Among 12 crystals of space group R3m, one with a mean nearest-neighbour distance of 1.814 Å within 0.040 Å is sought. PBEsol calculations in VASP, one candidate at a time. Known mean atomic mass of each candidate:

```
candidate,mean atomic mass (u)
Mg2Cd3O5,46.6
MgSnTeC,70.7
CsYBr2Cl2,75.4
TiNi2Cu,57.2
Y2Al2In3N7,48.2
CaZn3O4,37.5
AlFe3N4,31.3
Ti3V2CN4,31.4
Ga2In3Sb4As,104.6
KLaAsCl,72.1
AlGa3As3P,61.5
MgSnN2,42.8
```

The search is guided by earlier results for crystals of space group R3m: where the mean atomic mass is higher, the mean nearest-neighbour distance is mostly larger as well.

The first candidate, KLaAsCl, gives 3.050 Å. The value is above the target, so the next candidate has a lower mean atomic mass. This is AlFe3N4 (31.3 u), which gives 1.811 Å. Close enough to 1.814 Å, so this is the crystal sought.